This entry seeks, among 16 crystals that contain cobalt, one with a mean nearest-neighbour distance of 2.3694 Å, within 0.0100 Å. The mean nearest-neighbour distance is calculated for one candidate at a time with PBEsol in VASP.

Known values of mean atomic mass for all candidates are listed below.

\begin{tabular}{lrr}
\hline
candidate & structure & mean atomic mass (u) \\
\hline
FeCoSn2 & P2\_1 & 88.05 \\
MnCo2Pd2 & R3m & 77.13 \\
TaCoRu2 & P4/mmm & 110.51 \\
Fe2Co2Pt & R3m & 84.93 \\
Co3Cu4 & R-3m & 61.57 \\
CoPtMo6 & Pm-3 & 103.71 \\
La2FeCoO6 & C2/m & 48.86 \\
Hf2Co4SiGe & P4/mmm & 86.68 \\
AlCoCu2 & R-3m & 53.25 \\
BeFeCo2 & P4/mmm & 45.68 \\
Co3NiSiGe & Pm & 56.03 \\
CoRuSi4 & R-3m & 45.39 \\
CoPtRu2Si4 & Pm & 71.06 \\
CoNiCu2 & Cm & 61.18 \\
Co4PdPt2Ir & P2/m & 115.57 \\
Co2W & cubic Laves & 100.57 \\
\hline
\end{tabular}

Within crystals that contain cobalt, earlier results link a higher mean atomic mass to a larger mean nearest-neighbour distance in most cases, which guides the choice of candidates.

The search opens with Fe2Co2Pt, whose mean nearest-neighbour distance comes out as 2.4862 Å. With the result too high, CoPtRu2Si4 is chosen for its lower mean atomic mass of 71.06 u. It returns 2.3627 Å. With this result, the crystal sought has been found, and the search stops after two runs.